Calculations with optB88-vdW in CP2K 2026.2 were used to establish at which pressure the minimum optical phonon frequency of ZnPt (P4/mmm) comes to 157 cm⁻¹, with a tolerance of 1 cm⁻¹. Runs can be carried out at 0, 2.5, 5 and 7.5 GPa and at no other settings.

An initial calculation at 0 GPa resulted in 144 cm⁻¹. The first run was made at the extreme end of the available settings, and its result was too low. Only settings on one side therefore remain, and 2.5 GPa was taken next. It gave 152 cm⁻¹. Joining the last two results by a straight line puts the target at roughly 4.1 GPa. At 5 GPa, the nearest available setting, the result was 158 cm⁻¹. The required value of 157 cm⁻¹ is reproduced within the tolerance. No further settings were tried.